Finding the biaxial strain in the (001) plane that gives SnPb3Te4 (P4/mmm) a chosen density

I want to find the biaxial strain in the (001) plane at which SnPb3Te4 (P4/mmm) has a density of 7.39 g/cm³, within 0.04 g/cm³. For this I use AM05 in SIESTA. The runs I have available cover -2.4, -1.2, 0, +1.2 and +2.4 % and nothing in between.

Starting at -1.2 %, I find 7.92 g/cm³. Since the value is too high and stretching a crystal usually lowers its density, I shift to +1.2 %. The result there is 7.56 g/cm³. A linear estimate based on the last two runs points to about +2.3 %. At +2.4 %, the nearest available setting, the result is 7.38 g/cm³. This is close enough to the target of 7.39 g/cm³, and the search ends after three runs.